We want the biaxial strain in the (010) plane at which the volume per atom of Ir3Te5Se (Cm) comes to 24.4 Å³, give or take 0.1 Å³. Calculations with PBE in VASP should tell us. Keep in mind that the calculations can only be done at -1.6, -0.8, 0, +0.8 and +1.6 %.

We start at 0 % and get 23.8 Å³. So far the result is too low. We know that stretching a crystal usually gives it more volume, so that points to +1.6 % as the next setting. It gives 24.4 Å³. This one is within tolerance. +1.6 % gives 24.4 Å³ against a target of 24.4 Å³, found in two runs.